The task is to find the share of Ca replaced by Zn at which CaTe (NiAs type) has a lattice parameter a of 4.0904 Å, to within 0.0200 Å. The calculations use TM in VASP. Only 0, 50, 83.3 and 100 % can be chosen as settings for a run.

We begin with 0 %, which gives 4.4180 Å.

With the first run at one end of the range giving too high a value, the search can only continue toward the other end. The next step is 83.3 %, which yields 4.0766 Å. This matches the target of 4.0904 Å within the tolerance, so the search stops after two runs.